At which biaxial strain in the (0001) plane does the in-plane stress of SiC (P6_3mc) reach 17.051 GPa, within 3.000 GPa? Tersoff calculations in LAMMPS 22 Jul 2025 answer this. Calculations are available only at -3, -1.5, +1.5 and +3 %.

A first calculation at +1.5 % yields 8.588 GPa. The current result is too low, and more stretching needs more tensile stress. The search therefore moves to +3 %. This gives 16.096 GPa. This is within the tolerance of the target, and the search ends after two runs.